### Which pressure brings Zr2Ti4NbN7 (R-3m) to the wanted mean nearest-neighbour distance

Here is how I looked for the pressure that brings the mean nearest-neighbour distance of Zr2Ti4NbN7 (R-3m) to 2.1649 Å, within 0.0020 Å. All runs used PET-MAD-S 1.6 in UPET. Runs are possible at 0, 3, 6 and 12 GPa and at no setting in between.

The first run, at 0 GPa, gave 2.1749 Å. With the current value too high, and given that pressure usually brings the atoms closer together, the sensible next step was 6 GPa. It produced 2.1574 Å.

A straight line through the last two runs reaches the target at about 3.4 GPa. The nearest setting available is 3 GPa, which gave 2.1659 Å. This lands close enough to the target of 2.1649 Å, and the search ended after three runs.